## Adjustment of biaxial strain in the (0001) plane to reach the required mean nearest-neighbour distance of GaBO3 (R-3c)

At which biaxial strain in the (0001) plane does the mean nearest-neighbour distance of GaBO3 (R-3c) come to 1.5336 Å, within 0.0020 Å? PET-OMat-S calculations in UPET 0.3.1 were used to find out. Runs were restricted to -3, -1.5, 0, +1.5 and +3 %.

At +1.5 %, the initial run yielded 1.5239 Å. The last result was too low. The next setting, +3 %, was chosen on the side indicated by the fact that stretching a crystal usually moves its atoms apart. It gave 1.5329 Å. The result met the target of 1.5336 Å within the tolerance, so no further runs were made.